**Matching a target electron affinity within films that contain gallium**

Which of 9 films that contain gallium comes to an electron affinity of 3.6 eV, give or take 0.1 eV? To find out, PBE calculations in the unnamed plane-wave code are run for one candidate at a time.

The table below lists the band gap for each candidate, taken from earlier calculations.

| candidate | crystal structure | film | band gap (eV) |
|---|---|---|---|
| Ga2SbAs(11-20) | P3m1 | 10.6 Å | 0.712 |
| GaInSb2(11-20) | P3m1 | 6.8 Å | 0.563 |
| GaAlN2(11-20) | P3m1 | 9.5 Å | 2.218 |
| GaIn2As3(11-20) | – | 11 Å, As at the surface | 0.661 |
| Al4Ga6Sb5P5(11-20) | – | 9 Å, P at the surface | 0.493 |
| GaInAsN(11-20) | – | 7 Å, As at the surface | 0.208 |
| AlGaIn2P4(11-20) | P3m1 | 10.1 Å | 1.541 |
| GaIn4Sb5(11-20) | R3m | 7.0 Å | 0.304 |
| GaInSbAs(11-20) | R3m | 8.8 Å | 0.721 |

Within films that contain gallium, previous results suggest that a larger band gap usually comes with a smaller electron affinity, so the band gap serves as a guide.

1. Starting with GaInSb2(11-20), the calculation gives 4.3 eV.
2. That is too high, so a crystal with a larger band gap is chosen next: GaAlN2(11-20), whose band gap is 2.218 eV. It gives 3.6 eV.

This meets the target of 3.6 eV within the tolerance, so this crystal is the match, after two runs.